Which of 10 crystals of space group P3m1 that contain rhodium has an elastic constant C11 of 369 GPa, within 5 GPa? Candidates are calculated one at a time, using SevenNet-0 in SevenNet. The formation energy of every candidate is known from earlier calculations. It is listed below.

| candidate | formation energy (eV/atom) |
|---|---|
| Co2RhMo | 0.06 |
| Ni2RhMo | 0.04 |
| AgRh2Ru | 0.23 |
| Al3NiRhIr | -0.92 |
| PtRhRu2 | 0.06 |
| NiCuRh | 0.05 |
| RhIr2Mo | -0.14 |
| Al3CoNiRh | -0.79 |
| Al3NiPtRh | -0.92 |
| CoNiRh | 0.08 |

The choice is guided by earlier results for crystals of space group P3m1 that contain rhodium. There, a higher formation energy usually means a higher elastic constant C11.

Al3CoNiRh is calculated first. It gives 249 GPa. The result is too low. Next is CoNiRh, with a higher formation energy (0.08 eV/atom). It gives 371 GPa. This is the crystal sought. The search ends.